Target: a lattice parameter a of 6.5092 Å for HgTe (zinc blende), to within 0.0200 Å, by varying the pressure. Calculations were done with PET-OMat-S in UPET 0.3.1. The settings open to us are limited to 0, 1, 2 and 4 GPa.

The run at 2 GPa comes out at 6.5453 Å. So far the result is too high, and pressure usually shortens the lattice parameters. That points to 4 GPa, which gives 6.4576 Å. No setting meets the tolerance. The target of 6.5092 Å lies between the results for the neighbouring settings 2 GPa and 4 GPa, but neither is close enough. The closer is 2 GPa, at 6.5453 Å. A straight line between the two results reaches the target at about 2.8 GPa.